## Crystals of space group P6_3/mmc that contain oxygen screened for a given band gap

This search went through 13 crystals of space group P6_3/mmc that contain oxygen to find one with a band gap of 2.60 eV, within 0.10 eV, with the band gap obtained for each candidate in turn from LDA calculations in VASP 6.6.1.

Before the search, the mean atomic mass of every candidate was already known. The values are listed here.

```json
[
  {"candidate": "ScAuO2", "mean atomic mass (u)": 68.5},
  {"candidate": "AlInO3", "mean atomic mass (u)": 38.0},
  {"candidate": "LiAlO2", "mean atomic mass (u)": 16.5},
  {"candidate": "SrO", "mean atomic mass (u)": 51.8},
  {"candidate": "GaInO2", "mean atomic mass (u)": 54.1},
  {"candidate": "NaNbO2", "mean atomic mass (u)": 37.0},
  {"candidate": "NaTaO2", "mean atomic mass (u)": 59.0},
  {"candidate": "SiO2", "mean atomic mass (u)": 20.0},
  {"candidate": "ScGaO3", "mean atomic mass (u)": 32.5},
  {"candidate": "RbLiO", "mean atomic mass (u)": 36.1},
  {"candidate": "LiO", "mean atomic mass (u)": 11.5},
  {"candidate": "YAlO3", "mean atomic mass (u)": 32.8},
  {"candidate": "LiInO2", "mean atomic mass (u)": 38.4}
]
```

Among crystals of space group P6_3/mmc that contain oxygen, earlier results indicated that the band gap was mostly smaller where the mean atomic mass was higher. The search was guided by this.

The calculation for the first candidate, ScAuO2, gave 1.77 eV. That was too low, so a crystal with a lower mean atomic mass came next: NaTaO2, whose mean atomic mass was 59.0 u. It gave 1.49 eV. Against expectation from the rule of thumb, the value for NaTaO2 moved away from the target, so other factors besides mean atomic mass played a part. The search was continued. With the result too low, we chose SrO, whose mean atomic mass of 51.8 u was lower. Its calculation gave 2.60 eV. This was the crystal in question, found after three runs.